## Search of crystals that contain gallium for a given band gap

Target: band gap of 2.666 eV, tolerance 0.100 eV, among 12 crystals that contain gallium. Band gap is computed per candidate, using PBE in ABINIT.

Earlier calculations supply formation energy for all candidates, listed below.

| candidate | structure | formation energy (eV/atom) |
|---|---|---|
| Ga4BiN3 | P-4m2 | -0.15 |
| Al4GaBN6 | Cm | -1.05 |
| AlGa3As2P2 | Cm | -0.43 |
| LaGaO3 | P6_3/mmc | -2.57 |
| GaInP2 | Cm | -0.30 |
| NaAlGaAgO4 | P3m1 | -1.69 |
| AlGaInSb3 | Imm2 | -0.14 |
| Zn4GaAgOs2 | R-3m | 0.27 |
| GaIn2As2P | P3m1 | -0.27 |
| Ga3SbAsP | P3m1 | -0.26 |
| Al2GaInP2N2 | Pm | -0.38 |
| Al3GaP4 | P-43m | -0.58 |

For crystals that contain gallium, a higher formation energy has mostly gone with a smaller band gap in earlier results. That trend steers the selection.

Starting with Al4GaBN6, the band gap comes out as 3.748 eV. This is too high, so a crystal with a higher formation energy comes next: Al2GaInP2N2, whose formation energy is -0.38 eV/atom. It gives 0.000 eV. Line through the last two results: formation energy ≈ -0.86 eV/atom. Nearest candidate left is Al3GaP4 at -0.58 eV/atom. It gives 1.667 eV. Search closed without a match. From the results so far and the selection rule, the wanted crystal should have a formation energy between -1.05 eV/atom and -0.58 eV/atom, but none of the untried candidates falls in that range. Closest result: 1.667 eV for Al3GaP4.